The question addressed was which of 10 crystals of space group P6_422 would have a minimum direct gap of 5.599 eV with a tolerance of 0.200 eV. Calculations with PBEsol in VASP were performed on one candidate at a time.

Previously calculated values of the mean nearest-neighbour distance for the candidates were as follows.

| candidate | mean nearest-neighbour distance (Å) |
|---|---|
| ZnS | 2.3557 |
| CrSi2 | 2.4535 |
| GeO2 | 1.7361 |
| ZnTe | 2.6639 |
| TiO2 | 1.8083 |
| LuPO4 | 1.6592 |
| AlPO4 | 1.5642 |
| MgTe | 2.8125 |
| SnO2 | 1.9341 |
| SiO2 | 1.6169 |

Among crystals of space group P6_422, a larger mean nearest-neighbour distance had been found mostly to go with a smaller minimum direct gap in earlier results. The search made use of this trend.

MgTe was calculated first, and its minimum direct gap was found to be 1.673 eV. The value lay below the target, so the search moved to a smaller mean nearest-neighbour distance. For TiO2, with 1.8083 Å, the calculation gave 3.471 eV. As the value fell short of the target, the next candidate was AlPO4, whose mean nearest-neighbour distance was smaller at 1.5642 Å. The result was 5.507 eV. With this result the search was complete, as the crystal met the target.